Choice of share of Ni replaced by Au for a target distance to the site's neighbours in Al3CoNi2 (P-3m1)

I ask at which share of Ni replaced by Au the distance to the site's neighbours of Al3CoNi2 (P-3m1) reaches 2.6139 Å, within 0.0060 Å, and answer it with PET-OMat-S calculations in UPET. I can only run calculations at the following settings: 0, 8.33, 16.67 and 25 %.

The run at 0 % comes first and gives 2.4928 Å.

I began at an extreme setting, and the value came out too low. That leaves the settings on a single side, and of these I take 16.67 % next. The result is 2.6305 Å.

Since 0 % and 16.67 % bracket the target, I try 8.33 %, which lies between them, and get 2.6160 Å.

With this value inside the tolerance, the search is complete after three runs.

By interpolating between the runs I estimate that exactly 2.6139 Å is reached at about 8.19 %.